# Looking through crystals that contain hydrogen for a crystal of the right band gap

Among 9 crystals that contain hydrogen, the goal is a band gap of 4.222 eV, within 0.100 eV. Candidates are calculated individually with PBE0 using PySCF. All structures used here come from an earlier relaxation with PBEsol.

Each candidate's mean atomic mass is known beforehand and shown below.

| candidate | structure | mean atomic mass (u) |
|---|---|---|
| AlH3 | R-3c | 7.5 |
| CaHF | half-Heusler | 20.0 |
| SrHF | half-Heusler | 35.9 |
| Cs3RbH4 | Pm-3m | 61.0 |
| CsRbH2 | P4/mmm | 55.1 |
| CsRb3H4 | Pm-3m | 49.2 |
| CsH | rock salt | 67.0 |
| RbH | rock salt | 43.2 |
| BaHF | half-Heusler | 52.4 |

In crystals that contain hydrogen, the mean atomic mass and band gap have tended to move in opposite directions in earlier results: a higher mean atomic mass mostly means a smaller band gap. That guides the search.

The first candidate, CsRbH2, gives 3.277 eV. That falls short, so the next candidate is RbH, with a lower mean atomic mass of 43.2 u. Its result is 4.229 eV. With this result the crystal counts as a match for 4.222 eV, and no further candidates need to be checked.